We go through 14 crystals that contain niobium one at a time, computing the maximum zone-centre phonon frequency without LO shift with MACE-MPA-0 in MACE, until one lands within 20.0 cm⁻¹ of 429.1 cm⁻¹.

Earlier calculations supply the mean nearest-neighbour distance of the candidates. They appear in the following table.

| candidate | mean nearest-neighbour distance (Å) |
|---|---|
| KNaTaNbO6 (R3) | 2.05 |
| HfNb2SiC2 (P3m1) | 2.31 |
| Nb2Mo2Si5Ge3 (Amm2) | 2.66 |
| NbIr2MoSi2 (Pmn2_1) | 2.46 |
| TaNb4C5 (C2/m) | 2.24 |
| NbAlO4 (Pbcn) | 1.90 |
| HfNbGe2O8 (P-4m2) | 1.95 |
| NbW6 (C2/m) | 2.75 |
| ScHf2Nb (Pmm2) | 3.03 |
| Nb4VSi (P4/mcc) | 2.65 |
| Li2NbSbO6 (P4/mmm) | 2.11 |
| TaNb3Sb2As2 (Cm) | 2.67 |
| Ta2NbSiC2 (P-3m1) | 2.28 |
| Ti2NbCo8Cu (Pmm2) | 2.47 |

Among crystals that contain niobium, a larger mean nearest-neighbour distance mostly goes with a lower maximum zone-centre phonon frequency without LO shift, according to earlier results. The search uses this to pick candidates. TaNb4C5 goes first, with a maximum zone-centre phonon frequency without LO shift of 648.7 cm⁻¹. The result lies above the target. Next is Nb4VSi, whose mean nearest-neighbour distance is larger (2.65 Å), and it yields 312.6 cm⁻¹. A straight line through the last two results puts the target at a mean nearest-neighbour distance of about 2.51 Å. Of the candidates left, Ti2NbCo8Cu comes nearest (2.47 Å) and gives 358.0 cm⁻¹. We need a higher value and turn to HfNb2SiC2, with a smaller mean nearest-neighbour distance of 2.31 Å. It returns 566.5 cm⁻¹. We fit a straight line to the last two results and find a mean nearest-neighbour distance of about 2.42 Å. Among the rest, NbIr2MoSi2 (2.46 Å) is nearest. It gives 376.4 cm⁻¹. The search stops here after five runs. The results so far and the search rule put the wanted mean nearest-neighbour distance between 2.31 Å and 2.46 Å, but none of the untried candidates falls in that range. The closest result is 376.4 cm⁻¹ for NbIr2MoSi2.